The aim here is to find the pressure at which ZrMo3N4 (P-3m1) has a lattice parameter c of 11.453 Å, within 0.004 Å. The lattice parameter c was calculated with r2SCAN in VASP 6.6.1. Only the settings 0, 3, 6, 9 and 12 GPa are accessible in these calculations.

A first run at 12 GPa gives 11.434 Å. Our value is too low. We know that pressure usually shortens the lattice parameters, so the next setting to try is 6 GPa, and it yields 11.476 Å.

A straight line through the last two runs reaches the target at about 9.3 GPa. The nearest available setting is 9 GPa, which gives 11.454 Å. This is within the tolerance of the target, and the search ends here.